For In2O3 (Ia-3), the band gap is to reach 1.189 eV, within 0.020 eV. The pressure needed for this is found with PBE calculations in GPAW 26.7.0. Runs are available only at 0, 3, 6, 9 and 12 GPa.

At 12 GPa, the first run gives 1.356 eV. Too high a result at the end of the range leaves only one direction open. The first run gave such a result. The next run therefore uses 9 GPa. It yields 1.270 eV. A straight line through the last two points crosses the target at about 6.2 GPa. The run at 6 GPa, the nearest setting, gives 1.179 eV. The result is close enough to the target. The search took three runs.